**Finding the thickness of a film with (010) faces that gives AlGa2N3 (Imm2) a target ionisation energy**

Target: an ionisation energy of 6.77 eV ± 0.01 eV for AlGa2N3 (Imm2). The setting varied is thickness of a film with (010) faces, and each run is an HSE06@PBE calculation in GPAW. All structures were relaxed with PBEsol in an earlier step, and were not relaxed again for these calculations. The available settings are limited to 4.7, 9.5, 14.2 and 18.9 Å.

At 18.9 Å, the starting point, the result is 6.80 eV. The first run used a setting at one end of the available range, and its value was too high. Only settings on one side therefore remain, and the next is 14.2 Å, which gives 6.79 eV.

The direction was correct but the step too short. A run at 9.5 Å returns 6.77 eV. This meets the target within the tolerance, and the search finished after three runs.